Among 14 crystals of two elements, we want one with a formation energy of -0.5409 eV/atom, accepting a deviation of up to 0.0900 eV/atom. The candidates are run one by one with SevenNet-0+D3(BJ) in SevenNet 0.13.0.

Earlier calculations already give the volume per atom for every candidate. These values are collected here.

| candidate | volume per atom (Å³) |
|---|---|
| BiF3 (Fm-3m) | 11.614 |
| SiO2 (P6_222) | 13.839 |
| SnO2 (rutile) | 12.388 |
| TiO2 (P4_2/nmc) | 9.739 |
| ZrO2 (P4_2/nmc) | 11.471 |
| InSe (P6_3/mmc) | 29.820 |
| PbO (Pmn2_1) | 18.316 |
| MgI2 (CdI2 type) | 33.598 |
| BeO (zinc blende) | 6.833 |
| HgF (I4/mmm) | 19.079 |
| HfO2 (fluorite) | 10.723 |
| SiO2 (P4_12_12) | 13.857 |
| Al2O3 (R-3c) | 8.597 |
| GeO2 (P6_222) | 16.537 |

For crystals of two elements, previous results suggest that the volume per atom and the formation energy tend to rise together: a larger volume per atom mostly means a higher formation energy. The search makes use of this.

The search begins with HgF, with a formation energy of -1.1978 eV/atom. That is too low, so the next candidate should have a larger volume per atom. We chose InSe, whose volume per atom is 29.820 Å³, and it gives -0.5026 eV/atom. This crystal meets the target within the tolerance, so no further candidates were needed after two runs.